For LaBiO3 (R3c), the density should reach 8.05 g/cm³, give or take 0.01 g/cm³. The setting varied is the strain along [0001] under uniaxial stress, and each run uses LDA in CP2K 2026.2. Runs are available only at the following settings: -1, 0, +1 and +2 %.

Starting at 0 %, the calculation gives 8.02 g/cm³. Going to −1 % is the natural next step, because the value is too low and stretching a crystal usually lowers its density. The run at −1 % gives 8.05 g/cm³. This is close enough to 8.05 g/cm³, so no further runs are needed.